**Searching crystals that contain lanthanum for a target Debye temperature**

The Debye temperature of 9 crystals that contain lanthanum is calculated one by one with PBEsol in Quantum ESPRESSO until one comes within 20.0 K of 813.9 K. The table below collects the mean nearest-neighbour distance of the candidates, as found in earlier calculations.

| candidate | structure | mean nearest-neighbour distance (Å) |
|---|---|---|
| La2AsP | P4/mmm | 3.0232 |
| LaAlInN3 | P3m1 | 2.2728 |
| LaAs | rock salt | 3.0568 |
| LaCu5 | P6/mmm | 2.5709 |
| LaNbO4 | C2/c | 1.9744 |
| LaB6 | Pm-3m | 1.8473 |
| La2PS | P4/mmm | 2.9426 |
| LaAl3C3 | P6_3/mmc | 2.1316 |
| LaN | rock salt | 2.6233 |

Since earlier results for crystals that contain lanthanum show that those with a larger mean nearest-neighbour distance mostly have a lower Debye temperature, the mean nearest-neighbour distance of each candidate offered a guide to where its Debye temperature would lie. For the first candidate, LaN, the calculated Debye temperature is 397.9 K. The result lies below the target. The next candidate therefore has a smaller mean nearest-neighbour distance: LaNbO4, at 1.9744 Å, which gives 422.1 K. The result is too low. Turning to a smaller mean nearest-neighbour distance, the next candidate is LaB6 (1.8473 Å), which gives 803.8 K. The target of 813.9 K is met by LaB6, with 803.8 K, after three runs.